Which of 16 crystals that contain aluminium has a maximum zone-centre phonon frequency without LO shift of 287.73 cm⁻¹, within 20.00 cm⁻¹? We calculate the maximum zone-centre phonon frequency without LO shift one candidate at a time with PET-MAD-S 1.6 in UPET 0.3.1. For each candidate, the bulk modulus has already been calculated, and these values are collected in the following table.

| candidate | bulk modulus (GPa) |
|---|---|
| Mg10Al3Sn (Cm) | 46 |
| Al6CuRu2 (C2/m) | 142 |
| ScAl2GaS6 (R3) | 94 |
| Sc4AlN5 (I4/m) | 208 |
| SrLuAl4Ge4 (P2/m) | 66 |
| Al3Ga3AsP5 (Pmm2) | 76 |
| InAlN2 (P3m1) | 170 |
| Al2CdCu (P-3m1) | 71 |
| Al4GaAs5 (I-4) | 67 |
| Al2InBi3 (P3m1) | 42 |
| AlCu2Ag (P-3m1) | 113 |
| TiAlCN (R3m) | 273 |
| BaAlPb (P-6m2) | 36 |
| Li2AlPd (F-43m) | 67 |
| Al4Ga3As6P (Cm) | 68 |
| Al2GaIn3As3N3 (Cm) | 91 |

The choice of candidates was guided by earlier results for crystals that contain aluminium, in which a higher bulk modulus mostly came with a higher maximum zone-centre phonon frequency without LO shift. The search starts with Mg10Al3Sn, for which the maximum zone-centre phonon frequency without LO shift is 317.08 cm⁻¹. The result is above the target, so BaAlPb, with a lower bulk modulus of 36 GPa, is calculated next and gives 258.06 cm⁻¹. With the result too low, the search moves to Al2InBi3, whose bulk modulus of 42 GPa is higher, and obtains 299.70 cm⁻¹. The search ends with Al2InBi3, whose result of 299.70 cm⁻¹ meets the target of 287.73 cm⁻¹, after three runs.